There are 9 crystals of space group Fmm2 to choose from. The aim is a density of states near the Fermi level of 0.937 states/eV per atom, within 0.030 states/eV per atom. Candidates are calculated one after the other with LDA in SIESTA. Below, the candidates appear with their known mean atomic mass.

```
candidate     mean atomic mass (u)
TaWMo                          154
ZnCu2PbSe2S2                    78
ZnAu2GeSe2S2                    94
ZrTa2MoSi2                     101
ZrHfTa2Si2                     115
ZrTa2NbSi2                     100
MnFe2CoB2                       41
Fe2CoPtB2                       65
Fe2CoNiB2                       42
```

Earlier results for crystals of space group Fmm2 show a pattern. Those with a higher mean atomic mass mostly have a lower density of states near the Fermi level. This guides the choice of candidates. The first candidate is ZrTa2MoSi2. Its density of states near the Fermi level comes out as 0.628 states/eV per atom. Too low. We move to a lower mean atomic mass and select Fe2CoPtB2, with 65 u. There the value is 0.952 states/eV per atom. With this result the target is met. The search ends here.